Out of 15 crystals that contain molybdenum, one with a mean nearest-neighbour distance of 2.638 Å is wanted, within 0.030 Å. The mean nearest-neighbour distance of each candidate is calculated separately, with PBEsol in GPAW 26.7.0. For each candidate, the mean atomic mass is already known and is given in the following table.

```
candidate	structure	mean atomic mass (u)
Mo2AlC	P6_3/mmc	58
TiMo3C2N2	P3m1	48
TiAl2Mo3C2	P3m1	52
TiMo2	I4/mmm	80
TaMoB4	Pmmm	53
AlOs2Mo	Heusler	126
HfMoC	P31m	95
MoSiGe	Fdd2	66
YMo4N5	P4/mmm	54
WMoSi2Ge2	C2/m	80
ZrTiMo2C4	C2/m	47
TaW2MoP4	Cm	96
RhMo	WC type	99
CaMoO3	cubic perovskite	37
NbCo6Mo	P-6m2	68
```

In earlier results for crystals that contain molybdenum, the mean atomic mass and the mean nearest-neighbour distance mostly rise together, so that a higher mean atomic mass tends to mean a larger mean nearest-neighbour distance. The candidates are picked with this in mind.

1. The search begins with ZrTiMo2C4. Its mean nearest-neighbour distance is 2.143 Å.
2. This is too low, so the next candidate has a higher mean atomic mass: HfMoC, whose mean atomic mass is 95 u. It gives 2.158 Å.
3. The result is below the target. We therefore move to a crystal with a higher mean atomic mass, namely AlOs2Mo (126 u), which gives 2.638 Å.

This crystal meets the requirement, and the search ends here.